Al3NO3 (R-3m): choosing the strain along [0001] under uniaxial stress to reach a target volume per atom

For Al3NO3 (R-3m), we search for the strain along [0001] under uniaxial stress that brings the volume per atom to 9.20 Å³ within 0.01 Å³. Each run is a PET-OMat-S+D3(BJ) calculation in UPET 0.3.1. We can run the calculation at -1, 0, +1 and +2 %, and at no other setting.

The search begins at 0 %, with a result of 9.16 Å³.

The result so far is too low, and stretching a crystal usually gives it more volume. On that basis the search continues with +2 %, which returns 9.29 Å³.

A straight line through the last two runs reaches the target at about +0.6 %. The nearest available setting is +1 %, which gives 9.22 Å³.

Between the neighbouring settings 0 % and +1 % the result crosses the target of 9.20 Å³, but neither run is within the tolerance. We therefore report the closer one, +1 %, with 9.22 Å³. A straight line through the two results suggests the target lies at about +0.7 %.